For LaAlO3 (cubic perovskite), the share of La replaced by Lu is sought that brings the band gap to 3.77 eV, within 0.02 eV, using r2SCAN calculations in the unnamed plane-wave code. No setting other than 0, 25, 50, 75 and 100 % can be run.

At 25 %, the first run yields 3.93 eV. The value lies above the target. With one point the direction is unknown, so a second run follows at 50 %, giving 3.78 eV. The value falls within the tolerance, and no further runs are needed.